The biaxial strain in the (0001) plane at which Al2SbAs (P3m1) attains a maximum zone-centre phonon frequency without LO shift of 381.8 cm⁻¹, within 0.8 cm⁻¹, is sought through calculations with PBEsol in the unnamed plane-wave code. Values exist only at -3, -2, -1 and 0 %, with no intermediate settings.

Initially, at 0 %, the value is 366.8 cm⁻¹. The next run uses -1 % and gives 371.6 cm⁻¹. It lies on the only remaining side, because the first run, at an extreme setting, was too low.

A straight line through the last two runs reaches the target at about -3.1 %, and the nearest available setting, -3 %, gives 382.3 cm⁻¹. The result matches the target of 381.8 cm⁻¹ within the tolerance, so the search ends after three runs.